My aim was a crystal with a density of 5.02 g/cm³, within 0.20 g/cm³, chosen from 11 crystals of space group C2/m. I calculated each candidate's density in turn with PET-OMat-S in UPET.

The table gives the mean atomic mass of each candidate, which I knew beforehand:

| candidate | mean atomic mass (u) |
|---|---|
| Nb3Cr2N5 | 45 |
| FeCo2 | 58 |
| LiFePd2O4 | 42 |
| TaGaO4 | 52 |
| ZnSnO3 | 46 |
| Y2Ti2O7 | 35 |
| NaZr2CoF11 | 32 |
| Al5InN6 | 28 |
| Sr2CdTeO6 | 51 |
| ZrTiO4 | 34 |
| HgPdPtTe3 | 147 |

Among crystals of space group C2/m, earlier results suggest that a higher mean atomic mass mostly goes with a higher density. That gave me a way to choose.

1. First up is HgPdPtTe3, with a density of 9.59 g/cm³.
2. The value is too high, so the next candidate has a lower mean atomic mass: FeCo2, at 58 u, giving 8.62 g/cm³.
3. That is too high, so next comes a crystal with a lower mean atomic mass: Al5InN6, with 28 u. It gives 4.99 g/cm³.

So this is the crystal the search was meant to find.